This search looks for the biaxial strain in the (0001) plane at which the volume per atom of BN (P6_3/mmc) equals 8.393 Å³, with a tolerance of 0.060 Å³. The calculations are done with rev-vdW-DF2 in VASP 6.6.1. Results can be obtained at -3, -1.5, 0, +1.5 and +3 %, but not at intermediate settings.

Starting at 0 %, the calculation returns 8.931 Å³. So far the result is too high. It is known that stretching a crystal usually gives it more volume. The search therefore moves to -1.5 %, which gives 8.643 Å³. A straight line through the last two runs reaches the target at about -2.8 %. The nearest available setting is -3 %, which gives 8.355 Å³. This meets the tolerance. The search is complete.